From 8 crystals of space group I4/mmm that contain sulfur, a crystal is to be identified whose band gap is 0.187 eV, within 0.020 eV. The band gap is obtained one candidate at a time from SCAN calculations in VASP. The crystal structures had been relaxed with PBE before these calculations. For each candidate, the already known mean atomic mass is listed below.

```
candidate   mean atomic mass (u)
Pb5Te4S                   157.85
Mg2HgSn2S5                 64.69
Bi2SO2                     96.40
Mg2Sn2PbS5                 65.35
ZnPb2S3                    95.99
Ge2SnS3                    60.02
Zr2HfS6                    61.48
SrMg2Sn2S5                 53.40
```

Among crystals of space group I4/mmm that contain sulfur, a higher mean atomic mass has in earlier results mostly gone with a larger band gap, and the search is guided accordingly.

1. For Zr2HfS6, the first candidate, the calculation gives 0.000 eV.
2. The result lies below the target. The next choice is therefore Mg2HgSn2S5, whose mean atomic mass of 64.69 u is higher. Its result is 0.000 eV.
3. The value is too low. Taking Bi2SO2 next, whose mean atomic mass is 96.40 u and thus higher, gives 1.033 eV.
4. A straight line through the last two results puts the target at a mean atomic mass of about 70.43 u. Of the crystals left, Mg2Sn2PbS5 comes nearest, with 65.35 u. It gives 0.179 eV.

As this agrees with the target value of 0.187 eV within the tolerance, this crystal is the one sought.